We look for the pressure that brings the minimum direct gap of NaLaHf2O6 (Amm2) to 3.93 eV, with a tolerance of 0.01 eV. The calculations use PBEsol as implemented in Quantum ESPRESSO 7.5. The structures used here come from a prior relaxation with PBE. Runs can be carried out at 0, 2, 4 and 6 GPa but not in between or beyond these settings.

At 0 GPa, the starting point, the result is 4.03 eV. Next came 2 GPa, which gave 3.99 eV. It was chosen because the first run, made at the outermost setting, had produced a value that was too high, leaving only the settings on one side. The step helped, though not enough. Continuing to 6 GPa gives 3.93 eV. This is close enough to the target of 3.93 eV, within the tolerance, and the search ends after three runs.